**Finding the strain along [100] under uniaxial stress at which TaW2Mo3 (Pm) reaches a target transverse strain**

We look for the strain along [100] under uniaxial stress that brings the transverse strain of TaW2Mo3 (Pm) to −0.5 % (tolerance 0.1 %), using EAM in LAMMPS. Runs are possible only at -1.5, -0.75, +0.75 and +1.5 %.

A run at +0.75 % opens the search with −0.2 %. The value so far is too high. Since a crystal that is stretched in one direction usually shrinks across it, the next run uses +1.5 %. It gives −0.5 %. This lies within the tolerance, so the search ends after two runs.